The task: find the strain along [110] under uniaxial stress at which IrO2 (rutile) has a minimum optical phonon frequency of 171.76 cm⁻¹, within 0.60 cm⁻¹. We calculate with r2SCAN in the unnamed plane-wave code. We restrict the search to -3, -2, -1 and 0 %, since these are the only settings at which a run is possible.

At 0 %, our first run yields 179.38 cm⁻¹. Our first choice is the setting at one end of the range, and the result is too high. Only one side is left to search. We continue with -1 %, which gives 176.17 cm⁻¹. A linear estimate from the last two runs points to about -2.4 %. We run at -2 %, the closest setting we have, and get 172.06 cm⁻¹. We are now within the tolerance, so no further run is needed. The search takes three runs in total.